We look for the pressure that brings the maximum zone-centre phonon frequency without LO shift of ZnHgSeS (R3m) to 264.6 cm⁻¹, within 1.0 cm⁻¹, calculating each setting with PBE in GPAW 26.7.0. The settings available for the runs are 0, 1, 2 and 4 GPa, and no others.

The first run, at 4 GPa, gives 280.1 cm⁻¹.
The value from the first run, made at the extreme setting, is too high. With only one direction left, we take 1 GPa next. The result is 261.5 cm⁻¹.
With 1 GPa and 4 GPa on either side of the target, we try 2 GPa in between and get 268.0 cm⁻¹.
The search stops here. The results for 1 GPa and 2 GPa, adjacent settings, enclose the target of 264.6 cm⁻¹, but neither is close enough. We record 1 GPa, with 261.5 cm⁻¹, as the closest, and estimate by linear interpolation that the target would be reached at about 1.5 GPa.